Target formation energy across crystals that contain tungsten

One at a time, 14 crystals that contain tungsten are calculated with rev-vdW-DF2 in VASP 6.6.1 until one reaches a formation energy of -1.89 eV/atom, within 0.06 eV/atom. Earlier calculations give the volume per atom of each candidate:

```
candidate,structure,volume per atom (Å³)
NbWTe2Se2,P3m1,23.55
ReWTe4,P-3m1,25.57
W3MoSe3S5,P3m1,18.90
V2WMoTe8,Pmm2,24.89
VW3Se8,Imm2,20.39
W2TeS3,P3m1,19.61
WSnTe4,Pmn2_1,29.50
TiWMo2S8,Pmm2,18.01
VWMo2S8,Imm2,17.62
WMoSe3S,P3m1,19.88
ReWO6,Pmma,12.54
WSiC2O8,P3,18.31
WTe2,P6_3/mmc,25.47
ReWMo2Se8,Pmm2,20.43
```

In earlier results for crystals that contain tungsten, those with a larger volume per atom mostly have a higher formation energy. The choice of candidate follows this trend.

The first run, on WMoSe3S, yields -0.70 eV/atom. A smaller volume per atom should lower the result, so ReWO6 (12.54 Å³) follows and gives -1.88 eV/atom. This crystal is the one sought, and the search ends.